### Finding the share of Se replaced by S that gives MnIn2AgSe4 (I-42m) the wanted maximum lasting d-shell moment

Our question is this: which share of Se replaced by S brings the maximum lasting d-shell moment of MnIn2AgSe4 (I-42m) to 4.192 μB, to within 0.005 μB? To find out, we run calculations with PBEsol+DMFT in w2dynamics. Keep in mind that the structures were first relaxed with PBEsol, and only then were the values calculated with another method. DMFT describes the paramagnet at 600 K. Only the settings 0, 25, 50, 75 and 100 % can be used for the runs, so we have to pick from this list.

The first run, at 75 %, gives 4.126 μB. That is too low, and one run alone does not tell us which way to go, so we make a second run at 100 %. It gives 4.087 μB. A linear estimate based on the last two runs points to about 33 %. At 25 %, the nearest available setting, the result is 4.160 μB. Since the last step helped but fell short, the next run goes further, to 0 %. It gives 4.191 μB. Good, that lies within the tolerance of the target value. The search ends here.